**Searching crystals that contain vanadium for a target formation energy**

Which of 9 crystals that contain vanadium has a formation energy of −1.352 eV/atom, within 0.040 eV/atom? Formation energy is calculated one candidate at a time with optB88-vdW in CP2K 2026.2.

The table gives the volume per atom of each candidate, taken from earlier calculations.

```
candidate          volume per atom (Å³)
VRu (CsCl type)                    13.5
Ti6V3WSi6 (P312)                   14.7
Ti3VWSi3 (P6_322)                  14.9
NbVSiC (R3m)                       13.2
YVCu2Si4 (P4mm)                    15.6
Ta2VN3 (P-6)                       10.8
TiTa2VC2 (Pm)                      12.9
TaVN2 (P3m1)                       11.5
TaVC2 (P4/mmm)                     10.3
```

The choice is guided by earlier results for crystals that contain vanadium: where the volume per atom is larger, the formation energy is mostly higher.

Ti3VWSi3 first: −0.577 eV/atom. The result is too high, so TaVN2 follows, its volume per atom smaller at 11.5 Å³. Result −1.218 eV/atom. The last two results, joined by a straight line, reach the target at a volume per atom of approximately 10.8 Å³. The next candidate is therefore Ta2VN3 (10.8 Å³), giving −1.371 eV/atom. It is within tolerance, so this is the crystal sought.